**Screening of crystals of space group P1 for a specified mean nearest-neighbour distance**

This memo sets out a search among 13 crystals of space group P1 for a mean nearest-neighbour distance of 2.8512 Å within 0.0400 Å, calculating one candidate at a time with PBEsol in GPAW. Known values of mean atomic mass for the candidates are as follows.

```
candidate,mean atomic mass (u)
AlGa3In2Sb3As3,88
Ge2BiSbTe5,124
TiSi2GeN4O2,26
TeH2O3,30
SiGeSnPb2C3,84
Ge2SnS5O,49
ZnCu2SiSe3S,61
Zn4Te2SeS,78
Al3Ga2InAs6,65
GaInAu2S6,77
CsK3Se5S,68
Ga4Te5Se,100
Si3GeO8,24
```

Among crystals of space group P1, a higher mean atomic mass has generally gone with a larger mean nearest-neighbour distance in earlier results, and the search is steered accordingly.

1. The first candidate is GaInAu2S6, with a mean nearest-neighbour distance of 2.3736 Å.
2. The value falls short of the target. We therefore moved to Ga4Te5Se, whose mean atomic mass is higher at 100 u, and obtained 2.5461 Å.
3. This is below the target, so a crystal with a higher mean atomic mass was chosen next: Ge2BiSbTe5, whose mean atomic mass is 124 u. It gives 2.8536 Å.

That matches the target of 2.8512 Å, so this is the crystal being looked for.